Here the candidates are 9 crystals that contain bismuth, and the target is a longitudinal speed of sound of 2.74 km/s within 0.10 km/s. We compute it with SevenNet-0 in SevenNet for one crystal at a time. The volume per atom of every candidate is already known from previous calculations. The values are collected here:

```
candidate   structure  volume per atom (Å³)
HoPtBi       P4_2/mmc                 25.90
La2TiBiO6          R3                 16.22
CsK3Ag2Bi2         Pm                 39.14
ScAlBi2O6       P-6m2                 14.05
YPtBi        P4_2/mmc                 26.18
Sc2TiBiO6          R3                 12.76
AlGaBiSb         Pmm2                 31.84
ScAlBi2O6          R3                 12.66
SrLaBi           Imm2                 37.12
```

In earlier work on crystals that contain bismuth, crystals with a larger volume per atom mostly had a lower longitudinal speed of sound. We rely on this trend, within crystals that contain bismuth, to pick the next candidate.

1. The first candidate is YPtBi, and its longitudinal speed of sound comes out as 3.41 km/s.
2. The value exceeds the target. Next is AlGaBiSb, with a larger volume per atom, namely 31.84 Å³. The calculation gives 3.24 km/s.
3. The value exceeds the target, so SrLaBi, with a larger volume per atom of 37.12 Å³, comes next and gives 2.76 km/s.

That makes it the crystal we set out to find.